Runs with PBEsol in GPAW search for the pressure that brings the mean nearest-neighbour distance of Zr2PbO3 (P-6m2) to 2.2786 Å, within 0.0020 Å. Runs are possible only at 0, 3, 6 and 9 GPa.

The first run, at 0 GPa, gives 2.3237 Å. So far the result is too high, and pressure usually brings the atoms closer together. That points to 3 GPa, which gives 2.3056 Å. That step moved toward the target, not far enough. A run at 9 GPa yields 2.2799 Å. This lies within the tolerance. Done in three runs.